The effective electron mass of Zn3CdO4 (Amm2) is to be brought to 0.117 mₑ, within 0.010 mₑ. The required share of Zn replaced by Mg is found by runs with PBE, done in Quantum ESPRESSO. Relaxation of the structures was done beforehand, with PBEsol. Calculations can be carried out at 0, 33.3, 66.7 and 100 %, and at no other settings.

The starting point is 66.7 %. There, 0.267 mₑ is found. The value is too high. Which way to go cannot be told from one run. A second run at 100 % gives 0.318 mₑ. That step led away from the target. The next run is made at 0 %, giving 0.111 mₑ. This lies within the tolerance of the target. The search is finished after three runs. The exact target, 0.117 mₑ, is expected at about 2.6 % by interpolation between the runs.